### Tuning the volume per atom of C (diamond) through the share of C replaced by Si

This page records a search for the share of C replaced by Si that gives C (diamond) a volume per atom of 17.254 Å³, within 0.700 Å³. All runs were made with PBEsol in SIESTA. Runs may be carried out at 0, 25, 50, 87.5 and 100 %, and at no other settings.

At 100 %, a value of 20.267 Å³ is found in the first run. Too high a value was returned by the first run, made at an extreme setting. This left settings on a single side, of which 87.5 % was taken next. It gave 17.361 Å³. The target of 17.254 Å³ is reached within the tolerance. No further settings were tried.